This section reports on a search for the biaxial strain in the (100) plane at which KNaTaNbO6 (Pmmm) attains a mean nearest-neighbour distance of 2.159 Å, with a tolerance of 0.002 Å. All runs use MACE-MPA-0 in MACE. Only the settings -2.4, -1.6, -0.8 and 0 % are open to calculation in the present work.

The initial run was made at 0 % and produced 2.171 Å. The value obtained so far is too high. Since stretching a crystal usually moves its atoms apart, the next run was made at -0.8 %, which gives 2.160 Å. This lies within the tolerance of the target, and the search is concluded after two runs.